Task: tune the strain along [111] under uniaxial stress until Mg3ZnO4 (Pm-3m) has a band gap of 4.168 eV, within 0.008 eV. All runs are GLLB-SC in GPAW 26.7.0. The structures used here were relaxed with PBEsol first. The available settings are limited to -1.2, 0, +1.2 and +2.4 %, and the answer must be sought among these.

Starting point 0 %, result 4.271 eV. That is too high, and one run doesn't show which way to go, so we tried +1.2 % next. It gives 4.223 eV. Going by a linear estimate, about +2.6 %. The nearest setting is +2.4 %, giving 4.163 eV. That matches 4.168 eV within the tolerance. Search finished.